I wanted to know at which biaxial strain in the (0001) plane the band gap of GaAlAs2 (R3m) reaches 0.77 eV, within 0.02 eV. I answered this with calculations using PBE in VASP. I can only run the calculation at the following settings: -1, 0, +1 and +2 %.

At 0 %, the first run gives 0.67 eV. Since the result is too low and one run cannot show the direction, I ran a second calculation at +1 %. The result is 0.50 eV. A straight line through the two latest runs points to about −0.6 %. The nearest available setting is −1 %, where I obtained 0.76 eV. With 0.76 eV at −1 %, the target is met after three runs.